## Selecting one of the point defects in crystals that contain oxygen by its change in volume per atom

Which of 11 point defects in crystals that contain oxygen has a change in volume per atom of 3.4 %, within 0.4 %? The change in volume per atom is calculated for one candidate at a time, with HSE06 in the unnamed plane-wave code.

For each candidate, the distance to the site's neighbours was calculated earlier. These values appear below.

```
candidate     crystal structure                      defect  mean distance to neighbours (Å)
ZrSiO4                 I4_1/amd  Cr-doped, cell of 48 atoms                           1.7333
Ga2O3                      C2/m  Be-doped, cell of 40 atoms                           1.6945
SnO2                     rutile                    12.5% Na                           2.2306
GeO2                   P4_2/mnm  Na-doped, cell of 48 atoms                           2.0995
SrSiO3         cubic perovskite   S-doped, cell of 40 atoms                           2.2728
MgO                   rock salt  Te-doped, cell of 54 atoms                           2.3466
Sr2ZnCu2S2O2             I4/mmm                      25% Cl                           2.9193
BaAl2O4                  P6_322                      25% Pb                           2.1716
HfO2                   P4_2/nmc  Te-doped, cell of 48 atoms                           2.1472
AuPO4                      C2/c  Ge-doped, cell of 36 atoms                           1.7838
SrSc2O4                    Cmcm  Lu-doped, cell of 42 atoms                           2.2235
```

For point defects in crystals that contain oxygen, earlier results link a larger distance to the site's neighbours with a larger change in volume per atom in most cases. The choice of the next candidate followed this rule.

1. First, Ge-doped AuPO4 is tried. It gives a change in volume per atom of -1.2 %.
2. The result is too low. The next crystal, SnO2 with 12.5% Na, has a larger distance to the site's neighbours of 2.2306 Å. It yields 3.3 %.

The crystal meets the condition. The search took two runs.